I wanted to find the strain along [100] under uniaxial stress at which HfTiNb2O8 (Pm) had a volume per atom of 11.636 Å³, to within 0.006 Å³, and ran r2SCAN calculations in VASP 6.6.1 to find it. I was limited to runs at -2.4, -1.2, 0, +1.2 and +2.4 %, so no intermediate settings were tried.

The starting point was 0 %, and the run there gave 11.648 Å³. The result so far was too high, and stretching a crystal usually gives it more volume. That pointed to -1.2 % as the next setting, which gave 11.617 Å³. Neither -1.2 % nor 0 % gave a result within the tolerance, although these two neighbouring settings straddled 11.636 Å³. Interpolating linearly between them gave about -0.5 %. Of the two, 0 % came closest with 11.648 Å³.